PET-OMat-S calculations in UPET are used to find the biaxial strain in the (001) plane that gives GeSn (Cm) a volume per atom of 23.89 Å³. A result within 0.02 Å³ counts as a match. Calculations can be run at -1, -0.5, 0, +0.5 and +1 % and at no other settings.

The first run, at 0 %, gives 23.96 Å³. The value so far is too high. It is known that stretching a crystal usually gives it more volume. The next setting is therefore -1 %. It gives 23.83 Å³. A linear estimate from the last two runs puts the target near -0.54 %. The run is made at -0.5 %, the closest available setting. The result is 23.89 Å³. This lies close enough to the target of 23.89 Å³. The search stops after three runs.